# Screening crystals that contain gallium by band gap

Target: a band gap of 1.4 eV, within 0.2 eV. Candidates: 10 crystals that contain gallium. Each is calculated with rSCAN in GPAW, one at a time. All structures had first been relaxed using LDA. The candidates and their known mean atomic mass are listed here.

| candidate | mean atomic mass (u) |
|---|---|
| GaAlAs2 (Cm) | 61.64 |
| Al3Ga3Sb5P (P3m1) | 77.49 |
| Al3Ga3Sb5As (P3m1) | 81.15 |
| Ga3Sb2As (I-4m2) | 87.94 |
| GaAlAs2 (R3m) | 61.64 |
| Ga2In4As3P3 (Cm) | 76.37 |
| ScGaIn2O6 (R3) | 44.03 |
| GaInN2 (P3m1) | 53.14 |
| GaPO4 (P3_121) | 27.45 |
| TaGaO4 (P3_121) | 52.44 |

Among crystals that contain gallium, earlier results link a higher mean atomic mass to a smaller band gap in most cases. We use this to choose. The first candidate is Al3Ga3Sb5P. Its band gap comes out at 0.0 eV. Too low. Next is GaAlAs2 (Cm), whose mean atomic mass is lower at 61.64 u. The result is 1.4 eV. This meets the target of 1.4 eV. The search ends here.